Adjusting biaxial strain in the (100) plane to reach a target volume per atom in Al8Cu3Pt (C222)

To find the biaxial strain in the (100) plane that gives Al8Cu3Pt (C222) a volume per atom of 14.42 Å³ (within 0.03 Å³), we ran a series of PBEsol calculations in VASP 6.6.1. Keep in mind that the calculations are available at -3, -2, -1 and 0 % and at no other settings.

Run 1 is at 0 % and yields 14.91 Å³.

The current value is too high, and stretching a crystal usually gives it more volume. This points to -2 % as the next setting. The run gives 14.56 Å³.

From a linear estimate through the last two points, the target should be reached at roughly -2.8 %. Running at the nearest setting, -3 %, gives 14.41 Å³.

That result is close enough to the target, and the search ends.